**Finding the share of C replaced by Si that gives NbC (rock salt) a chosen lattice parameter a**

Here the share of C replaced by Si serves as the setting to be tuned. The goal is a lattice parameter a of 4.93 Å for NbC (rock salt), within 0.03 Å, as calculated with PET-OMAD-S in UPET 0.3.1. Only the settings 0, 50, 75 and 100 % are accessible in the calculations.

A first calculation is made at 100 %. It yields 5.10 Å. The first run was made at an extreme setting. Its result was too high. This left only the settings on one side as candidates. The next choice was 50 %, which gave 4.80 Å. Drawing a straight line through the last two points places the target near 72 %. At 75 %, the nearest setting, the result is 4.95 Å. With this result, the target of 4.93 Å is met within the tolerance. The search is complete.